## Searching crystals of space group P3m1 that contain carbon for one with the wanted density of states near the Fermi level

To find which of 11 crystals of space group P3m1 that contain carbon has a density of states near the Fermi level within 0.010 states/eV per atom of 0.389 states/eV per atom, I calculated the candidates in turn with PBEsol, using CP2K 2026.2. Before these calculations I had relaxed the crystal structures with r2SCAN.

Here are the candidates with their mean atomic mass, which I had beforehand:

```
candidate,mean atomic mass (u)
TiNbWC3,60.11
HfW2CN2,97.70
V3Al2WC2,51.83
Hf3Ti3C4,72.71
TaMo2SiC4,56.12
ZrNbWC3,67.33
Hf3Nb3C4,86.22
TaNbWC3,82.29
MoSi3C4,28.53
HfNbWC3,81.88
Nb4MoCN4,53.56
```

Earlier results for crystals of space group P3m1 that contain carbon show that those with a higher mean atomic mass mostly have a higher density of states near the Fermi level, so I used that to guide my choice. I began with TaMo2SiC4 and found a density of states near the Fermi level of 0.261 states/eV per atom. That was too low. I tried Hf3Ti3C4 next, with a mean atomic mass of 72.71 u, which is higher, and found 0.383 states/eV per atom. That makes this the crystal I was after, matching 0.389 states/eV per atom closely enough.